Among 15 crystals of four elements, one is sought whose band gap is 1.15 eV, within 0.20 eV. Each candidate is calculated in turn, using r2SCAN in VASP.

The table below lists the formation energy of each candidate. These values come from earlier calculations.

| candidate | formation energy (eV/atom) |
|---|---|
| ZrRu3Si2Ge2 (Pm) | -0.359 |
| RbK2ScCl6 (Fm-3m) | -2.262 |
| Cu2Ag2TeSe (P4mm) | -0.058 |
| GaIn2SbP2 (Imm2) | -0.331 |
| YAl2InN4 (C2/m) | -1.058 |
| CaPbC2O6 (R-3) | -1.996 |
| CdCu2SiTe4 (Aem2) | -0.211 |
| ZrHf2SiO8 (Cmm2) | -3.498 |
| YAlIn2N4 (Ama2) | -0.838 |
| ScAlGa2O6 (P-6m2) | -2.653 |
| ScGeBiTe4 (Cccm) | -0.492 |
| ZrSi3Ge2C2 (P3m1) | 0.117 |
| Zr3HfC2N2 (Cmmm) | -1.597 |
| MgBe3Ge4P8 (C2) | -0.314 |
| Ti2NbVGe8 (C222) | -0.302 |

Earlier work on crystals of four elements gives a rule. A higher formation energy mostly means a smaller band gap. The search follows this rule.

The first calculation is for ZrSi3Ge2C2. Its band gap is 0.00 eV. The result is too low. The next candidate is YAlIn2N4, with a lower formation energy of -0.838 eV/atom. It gives 1.06 eV. This crystal fits. Two runs were made in all.